I wanted to know at which share of As replaced by Bi the bulk modulus of LiMgAs (half-Heusler) reaches 38 GPa, within 1 GPa. I answered this with calculations using PET-OMAD-S in UPET. I can only run the calculation at the following settings: 0, 25, 50, 75 and 100 %.

A first calculation at 25 % gives 43 GPa.

Since the result is too high and one run cannot show the direction, I ran a second calculation at 75 %. The result is 35 GPa.

Taking the last two runs and joining them by a straight line gives about 56 % for the target. Running 50 %, the closest available, gives 38 GPa.

This is within the tolerance, so I ended the search here.